This section searches 9 crystals of space group P-43m that contain nitrogen for a density of 6.581 g/cm³, with a tolerance of 0.100 g/cm³. Each candidate is calculated in turn with PET-MAD-S 1.6 using UPET.

The table below lists each candidate together with its mean atomic mass, which is known beforehand.

```
candidate  mean atomic mass (u)
B4PN3                     14.53
Sc3AlN4                   27.23
Al4PN3                    22.62
In4AsN3                   72.03
In4PN3                    66.53
GaAl3N4                   25.84
Ga4PN3                    43.99
Mg4TiN4                   22.35
AlIn3N4                   53.43
```

Among crystals of space group P-43m that contain nitrogen, a higher mean atomic mass mostly goes with a higher density, according to earlier results. The search makes use of this.

For Ga4PN3, the first candidate, the calculation gives 5.460 g/cm³.

Too low a value calls for a higher mean atomic mass, so AlIn3N4 (53.43 u) follows. It gives 6.287 g/cm³.

Because the result is too low, In4PN3 is calculated next. Its mean atomic mass of 66.53 u is higher, and it yields 6.215 g/cm³.

The value for In4PN3 departs from the expected trend and moves away from the target. This shows that the mean atomic mass is not the sole influence. The search continues. To raise the value, the next candidate is In4AsN3, with a higher mean atomic mass of 72.03 u. Its result is 6.527 g/cm³.

The crystal therefore meets the requirement, and no further candidate is examined.